### ZrSn2S6 (single layer): setting the minimum direct gap by adjusting the biaxial strain in its plane

To find the biaxial strain in its plane at which ZrSn2S6 (single layer) has a minimum direct gap of 1.295 eV (within 0.005 eV), I did a series of PBE runs with CP2K. The calculations can only be run at -1, -0.5, 0, +0.5 and +1 %.

At 0 %, the starting point, the result was 1.249 eV. This falls short of the target. With only one point it is unclear in which direction to move, so the next run was at +1 %, which gave 1.188 eV. That was the wrong direction. Going to the other side, at -0.5 %, gave 1.278 eV. A linear estimate from the last two points puts the target at roughly -0.78 %, so the next run was at -1 %, the closest available setting, giving 1.304 eV. So the search ends without a match. The target, 1.295 eV, falls between the results for the neighbouring settings -1 % and -0.5 %, and neither is within the tolerance. The closest result is 1.304 eV, for -1 %. On a straight line between the two, the target would be met at about -0.83 %.